Using the unnamed code with PBEsol, we search for the share of Ta replaced by Y giving Ta (bcc) a lattice parameter a of 3.2869 Å, within 0.0010 Å. Only the settings 0, 1.85, 3.12 and 6.25 % are available for runs.

A first run at 3.12 % returns 3.2952 Å.

Too high so far. To find the right direction, a second run at 1.85 % is made, giving 3.2872 Å. That is close enough to the target of 3.2869 Å, and the search stops here.